## Which biaxial strain in the (110) plane gives the wanted volume per atom for Ba2TiTaO6 (P4/mmm)

The volume per atom of Ba2TiTaO6 (P4/mmm) should come to 13.14 Å³, within 0.03 Å³. The question is which biaxial strain in the (110) plane achieves this. Runs with PBE in CP2K 2026.2 are used to find out. The search is limited to -3, -2, -1 and 0 %. Runs cannot be made at any other setting.

First run: at 0 %, the value is 13.67 Å³. So far the result is too high. Since stretching a crystal usually gives it more volume, the search moves to -1 %. That run gives 13.49 Å³. The last two runs suggest, on a straight line, a setting of about -2.9 %. The nearest available one is -3 %. At -3 %, the value is 13.16 Å³. The result meets the target of 13.14 Å³ within the tolerance. The search stops after three runs.